## Finding the biaxial strain in the (0001) plane that gives RbAuC2N2 (R-3) a set strain normal to the plane

The strain normal to the plane of RbAuC2N2 (R-3) depends on the biaxial strain in the (0001) plane. We look for the setting that gives -0.549 %, within 0.100 %. Each run uses PBE in VASP. We restrict the search to the settings we can compute, which are -1.6, -0.8, +0.8 and +1.6 %.

At -0.8 % the calculation gives 0.583 %. Here a crystal that is stretched in a plane usually gets thinner across it. Our result is too high, so +1.6 % is the sensible next step. It yields -1.143 %. The last two runs give a linear estimate of about +0.77 %. We choose +0.8 %, the closest setting, and find -0.571 %. This is close enough. We end the search here.

Read the table from top to bottom to follow the runs as they happened.

```
strain (%),normal strain (%)
-0.8,0.583
1.6,-1.143
0.8,-0.571
```